The question is at which shear strain between [0001] and [1-100] the mean nearest-neighbour distance of RuBiO3 (R3c) reaches 2.0918 Å, within 0.0005 Å. I answered it with calculations using PBEsol in VASP. Runs were only possible at 0, +2.25, +4.5 and +6.75 %, so the answer is limited to those points.

First try: 0 %, which gives 2.0983 Å. With the first run at the end of the range already too high, the search could only move one way. Running +2.25 % gave 2.0952 Å. Linearly, the last two runs point to about +4.7 %. I used +4.5 %, the nearest setting, and got 2.0920 Å. With that, the target is met within tolerance and no further runs are needed.